Goal: find, among 9 crystals that contain sodium, a crystal with a band gap of 1.99 eV, within 0.20 eV. We run r2SCAN in VASP on one candidate at a time. The geometries come from an earlier relaxation with PBE.

We already have the mean atomic mass for every candidate, listed below.

```json
[
  {"candidate": "NaAgAuAs (Amm2)", "mean atomic mass (u)": 100.7},
  {"candidate": "NaLiNb2O6 (Cmmm)", "mean atomic mass (u)": 31.2},
  {"candidate": "NaInH2O2 (C2)", "mean atomic mass (u)": 28.6},
  {"candidate": "Na3LiC2O6 (Cm)", "mean atomic mass (u)": 16.3},
  {"candidate": "NaBiP2Se6 (P2_1)", "mean atomic mass (u)": 76.8},
  {"candidate": "K3NaLi4S4 (P-43m)", "mean atomic mass (u)": 24.7},
  {"candidate": "NaZr2BiO6 (Amm2)", "mean atomic mass (u)": 51.0},
  {"candidate": "Cs5NaSe3 (P-62m)", "mean atomic mass (u)": 102.7},
  {"candidate": "NaBF4 (Cmcm)", "mean atomic mass (u)": 18.3}
]
```

Here's a helpful pattern: among crystals that contain sodium, the mean atomic mass and the band gap tend to move in opposite directions. A higher mean atomic mass mostly means a smaller band gap.

First up is Na3LiC2O6: 4.42 eV.

Since the result is above the target, we pick NaLiNb2O6 with its higher mean atomic mass of 31.2 u. That gives 2.07 eV.

So this is the crystal we were looking for.